We search for the pressure that brings the minimum direct gap of ZnGa4CdO8 (F-43m) to 2.23 eV, within 0.01 eV, using PBEsol calculations in VASP. The available settings are limited to 2.5, 5, 7.5 and 10 GPa.

We start at 10 GPa and obtain 2.31 eV. With the value of the first run too high at the extreme setting, the search can proceed in one direction only. It continues with 7.5 GPa, giving 2.24 eV. The result is within tolerance, which ends the search after two runs.